## Dependence of the uniaxial stress of AlPd (CsCl type) on the strain along [110] under uniaxial stress

The question here is which strain along [110] under uniaxial stress gives AlPd (CsCl type) a uniaxial stress of 1.00 GPa, within 0.20 GPa. It is answered by a series of PBEsol calculations in VASP. Calculations are available only at the settings -1.6, -0.8, +0.8 and +1.6 %.

The initial run is made at +1.6 % and gives 2.41 GPa. At this stage the value was too high. It is known that more stretching needs more tensile stress. The search therefore turned to +0.8 %, and the result was 1.11 GPa. This is close enough to the target of 1.00 GPa, and the search stops.